The aim here is to find the biaxial strain in the (0001) plane at which SnBi4Te7 (P-3m1) attains a minimum direct gap of 0.48 eV, to within 0.01 eV. The minimum direct gap is computed with GLLB-SC in GPAW 26.7.0. Before these calculations, the crystal structures had been relaxed with rev-vdW-DF2. It should be kept in mind that the calculations were restricted to 0, +1.2, +2.4 and +3.6 %.

Starting at 0 %, the result is 0.71 eV. A value that is too high at the very end of the range leaves only one direction open. The search accordingly moves to +1.2 %, where the result is 0.63 eV. A straight line through the last two runs reaches the target at about +3.5 %. The nearest available setting is +3.6 %, which gives 0.48 eV. This meets the target of 0.48 eV within the tolerance, which concludes the search after three runs.